Locating a crystal of a given minimum direct gap among crystals of three elements

Which of 12 crystals of three elements reaches a minimum direct gap of 4.584 eV within 0.200 eV? We answer this by calculating each candidate in turn with PBEsol+D3(BJ) in SIESTA. The following table collects the formation energy of the candidates, taken from earlier calculations.

| candidate | structure | formation energy (eV/atom) |
|---|---|---|
| CsPbCl3 | cubic perovskite | -1.763 |
| RbCdF3 | cubic perovskite | -2.593 |
| BaSi6N8 | Imm2 | -1.498 |
| KClO3 | P2_1/m | -0.865 |
| In2PBr | Pmn2_1 | -0.325 |
| Cd2TeSe | Pmn2_1 | -0.340 |
| Ga7Sb4P3 | Imm2 | -0.130 |
| MgZn2O3 | P-3m1 | -2.027 |
| Au4SO | P-43m | 0.253 |
| MgZnSe2 | P6_3mc | -0.836 |
| In7As3P4 | Cm | -0.132 |
| MgGeO3 | R-3c | -2.147 |

The search draws on earlier results for crystals of three elements, in which the minimum direct gap is mostly smaller where the formation energy is higher.

CsPbCl3 comes first and gives 1.737 eV. The result falls short of the target. We therefore pick MgGeO3, whose formation energy is lower at -2.147 eV/atom, and obtain 2.253 eV. The value falls short, so we move to RbCdF3, with a lower formation energy of -2.593 eV/atom. It returns 4.702 eV. The search therefore ends with this crystal after three runs.